Here we search for one setting. What strain along [11-20] under uniaxial stress brings the transverse strain of AlMo4C3 (P6_3/mmc) to 0.393 %? We accept any result within 0.010 %. The runs use GPAW with PBEsol. Runs are possible at -3, -1.5, +1.5 and +3 %, and at no other setting.

We start at +1.5 %. The result is −0.428 %.

Physics tells us that a crystal that is stretched in one direction usually shrinks across it. The value is too low, so we step to −3 %. The result is 0.429 %.

The target lies between the results at −3 % and +1.5 %. So we try −1.5 %, which lies between them. It gives 0.397 %.

The result lies within the tolerance. The search is over after three runs.

Here is the full list of runs. The order is the order of calculation.

```
strain (%)  transverse strain (%)
1.5                        −0.428
−3                          0.429
−1.5                        0.397
```